At which share of Ga replaced by Al does the lattice parameter a of GaBN2 (R3m) come to 2.8569 Å, within 0.0020 Å? This is answered with calculations using PBEsol in Quantum ESPRESSO. The choice is limited to 0, 33.3, 66.7 and 100 %, because runs were possible only at these settings.

The search begins at 33.3 %, and the result there is 2.8676 Å.

The value is too high. Since a single run does not show the direction, a second run follows at 0 %, giving 2.8823 Å.

A straight line through the last two runs reaches the target at about 58 %. The nearest available setting is 66.7 %, which gives 2.8561 Å.

This is within the tolerance, so the search ended after three runs.

The runs described so far are summarised below in the order in which they were made.

| share replaced (%) | a (Å) |
|---|---|
| 33.3 | 2.8676 |
| 0 | 2.8823 |
| 66.7 | 2.8561 |